This section searches 8 crystals of space group C2/m that contain sulfur for a band gap of 0.454 eV, with a tolerance of 0.030 eV. The calculations use LDA in Quantum ESPRESSO 7.5 and proceed candidate by candidate. Before these calculations, the structures were relaxed with PBE+D3(BJ). The candidates and their known mean atomic masses appear in the table.

```
candidate    mean atomic mass (u)
AsPS3                       40.42
Sb2As2Te3S3                 87.23
WMoS4                       68.01
TaNbSe2S2                   82.65
PtSnS4                      73.67
NbPtS4                      69.37
Pt3Se4S2                   107.25
ZrHf2S6                     71.17
```

Among crystals of space group C2/m that contain sulfur, a higher mean atomic mass has in earlier results mostly gone together with a smaller band gap. The search draws on this tendency. We begin with ZrHf2S6, which gives 0.662 eV. The value lies above the target. A higher mean atomic mass is called for, and TaNbSe2S2, at 82.65 u, gives 0.000 eV. The straight line through the previous two results points to a mean atomic mass of about 74.78 u. The nearest candidate left is PtSnS4, whose mean atomic mass is 73.67 u. The result is 0.456 eV. The target is reached with PtSnS4, which gives 0.456 eV.